### Setting the c-axis Drude plasma energy of LaC2 (I4/mmm) by varying the pressure

The c-axis Drude plasma energy of LaC2 (I4/mmm) depends on the pressure. Runs with PBEsol in the unnamed code are used to find where it comes to 6.609 eV, within 0.020 eV. Runs can only be done at 0, 4, 8 and 12 GPa. Nothing in between is available.

At 0 GPa, the first calculation yields 6.490 eV.

Run 1 was at an end of the available range. The value was too low. The search continues on the one remaining side. Setting 4 GPa gives 6.617 eV.

This meets the tolerance, which ends the search after two runs.